# Which value of the pressure gives Na4Br3Cl (Pm-3m) the wanted electronic permittivity

The aim was an electronic permittivity of 2.87 for Na4Br3Cl (Pm-3m), within 0.01, by varying the pressure. Calculations used PBEsol in VASP. Only 0, 0.5, 1, 1.5 and 2 GPa are available as settings for the runs.

We started at 0 GPa. This gives 2.85.

The result of the first run was too low. That run used a setting at the end of the range, so only one side was left to search. With 0.5 GPa, the value was 2.87. This meets the target within the tolerance. The search required two runs.